### Determination of the biaxial strain in the (0001) plane required for a given mean nearest-neighbour distance of GaInP2 (R3m)

Calculations with PBE, carried out in VASP, are used to find the biaxial strain in the (0001) plane at which GaInP2 (R3m) has a mean nearest-neighbour distance of 2.437 Å, to within 0.002 Å. At settings other than -2, -1, 0, +1 and +2 %, no runs could be done.

Starting at 0 %, one obtains 2.446 Å. It is known that stretching a crystal usually moves its atoms apart. With the current value too high, the search therefore moves to -1 %, where the result is 2.438 Å. Since this value satisfies the tolerance, the search terminates after two runs.